# Picking one of the crystals that contain oxygen by its density

We have 11 crystals that contain oxygen. We want one with a density of 5.7 g/cm³, give or take 0.1 g/cm³. Each candidate is calculated separately with MACE-MPA-0 in MACE. Each candidate comes with a known mean atomic mass. The table shows these values.

```
candidate            mean atomic mass (u)
Si2GeSnO8 (Imm2)                       31
EuBi2ClO4 (P4/mmm)                     84
HfO2 (rutile)                          70
Sc2SiGeO7 (Cm)                         28
K2TaNbO6 (R-3m)                        45
ZrTi2NbO8 (I-4m2)                      34
La4Se3O4 (Amm2)                        78
TiTa2NbO8 (Immm)                       53
ScAlO3 (P4/mbm)                        24
NbO2 (fluorite)                        42
Ti2Sn3O10 (P-42_1m)                    41
```

For crystals that contain oxygen, a higher mean atomic mass mostly goes with a higher density. That is what earlier results show. So it guides which candidate we pick.

1. The first candidate is ZrTi2NbO8. Its density comes out at 4.6 g/cm³.
2. That is too low. So we want a crystal whose mean atomic mass is higher. We take K2TaNbO6, with a mean atomic mass of 45 u. It gives 5.6 g/cm³.

This meets 5.7 g/cm³ within the tolerance. So the search has found its crystal.